For HfVN2 (P-6m2), we search for the biaxial strain in the (0001) plane that yields a mean nearest-neighbour distance of 2.1482 Å within 0.0020 Å, running PET-OMat-S calculations in UPET. We restrict the runs to -1.2, 0, +1.2 and +2.4 %, and no intermediate settings are computed.

The search starts at 0 %, where the result is 2.1359 Å. The search now has a value that is too low. Because stretching a crystal usually moves its atoms apart, it turns to +2.4 %, and this run produces 2.1619 Å. The two most recent runs define a straight line that meets the target at about +1.1 %. The run at +1.2 %, the nearest available setting, gives 2.1487 Å. The value now falls within the tolerance, which ends the search after three runs.